Among 16 crystals of four elements, we searched for one with an elastic constant C13 of 158.09 GPa to within 5.00 GPa. Each candidate was calculated in turn with PET-OMAD-S as implemented in UPET 0.3.1.

Earlier calculations provide the volume per atom for every candidate. These values are given in the following table.

```json
[
  {"candidate": "InBPN (R3m)", "volume per atom (Å³)": 13.737},
  {"candidate": "Cd6TeSe2S3 (P31m)", "volume per atom (Å³)": 27.307},
  {"candidate": "NbVCN (P3m1)", "volume per atom (Å³)": 9.842},
  {"candidate": "HfTaV2Ge2 (P4mm)", "volume per atom (Å³)": 15.464},
  {"candidate": "Pt2PbTeS2 (P-4m2)", "volume per atom (Å³)": 23.918},
  {"candidate": "Hf2TaC2N (P-3m1)", "volume per atom (Å³)": 11.495},
  {"candidate": "LiCuAg2Se2 (P-6m2)", "volume per atom (Å³)": 16.447},
  {"candidate": "AlGa2Sb2P (P3m1)", "volume per atom (Å³)": 25.782},
  {"candidate": "AlGa2In2N5 (I-4m2)", "volume per atom (Å³)": 12.717},
  {"candidate": "Sc2CuAgS4 (I-42m)", "volume per atom (Å³)": 21.582},
  {"candidate": "Zn3Cd2TeS4 (R3m)", "volume per atom (Å³)": 22.860},
  {"candidate": "Na2Mg3P2S (P4/mmm)", "volume per atom (Å³)": 18.817},
  {"candidate": "Al4SbPS3 (P-6m2)", "volume per atom (Å³)": 20.384},
  {"candidate": "HfWSiC (R3m)", "volume per atom (Å³)": 13.981},
  {"candidate": "Ga8Bi2SbP5 (R3m)", "volume per atom (Å³)": 23.613},
  {"candidate": "GaB2SbAs2 (P3m1)", "volume per atom (Å³)": 17.950}
]
```

The search is guided by a trend seen in earlier results for crystals of four elements. In these, a larger volume per atom is mostly accompanied by a lower elastic constant C13.

We started with LiCuAg2Se2, which gave 65.90 GPa. The last result fell short of the target. We therefore moved to a smaller volume per atom and calculated NbVCN (9.842 Å³), obtaining 160.59 GPa. It is therefore the crystal that was looked for. The search required two runs.